**Selection of a candidate from crystals of space group P2_1/m on the basis of minimum direct gap**

The aim of this search is to identify, among 11 crystals of space group P2_1/m, one whose minimum direct gap equals 1.4 eV to within 0.1 eV. Each candidate was calculated individually with GPAW 26.7.0 at the PBE0@PBE level. The structures employed here were taken from earlier relaxations performed with PBE+D3(BJ). The following table gives the known mean atomic mass for every candidate.

| candidate | mean atomic mass (u) |
|---|---|
| InBiSe3 | 112 |
| Mo2SeS3 | 61 |
| NaHS | 19 |
| Nb2O5 | 38 |
| MgSnO2 | 44 |
| Sn2SeS3 | 69 |
| LiHO | 8 |
| NaHO | 13 |
| ZnSnO2 | 54 |
| NaGeI3 | 95 |
| CdBiClO2 | 78 |

Earlier results for crystals of space group P2_1/m show that those with a higher mean atomic mass mostly have a smaller minimum direct gap, and this trend was used to guide the choice of candidates.

Starting with ZnSnO2, the calculated minimum direct gap is 2.8 eV. As the result exceeds the target, we turned to CdBiClO2, whose mean atomic mass is higher (78 u). The calculated value is 4.9 eV. For CdBiClO2, the value departs from the target instead of approaching it. The mean atomic mass alone therefore does not account for the trend. Since the result is too high, a candidate with a higher mean atomic mass was selected, namely InBiSe3 (112 u), which gives 1.4 eV. At 1.4 eV, InBiSe3 fulfils the target of 1.4 eV, and the search ends after three runs.